LaAlO3 (cubic perovskite): the pressure needed for a target density

At which pressure does the density of LaAlO3 (cubic perovskite) reach 6.87 g/cm³, within 0.02 g/cm³? r2SCAN+D4 calculations in VASP answer this. The accessible settings are limited to 0, 3, 6, 9 and 12 GPa.

A first calculation at 12 GPa returns 6.94 g/cm³. So far the result is too high. Because pressure raises the density, the search moves to 6 GPa. The result there is 6.78 g/cm³.

The linear estimate from the last two runs is about 9.4 GPa. The closest setting available is 9 GPa, which gives 6.86 g/cm³. This matches the target within the tolerance. The search ends here, after three runs.

The runs, in the order performed, are as follows.

| pressure (GPa) | density (g/cm³) |
|---|---|
| 12 | 6.94 |
| 6 | 6.78 |
| 9 | 6.86 |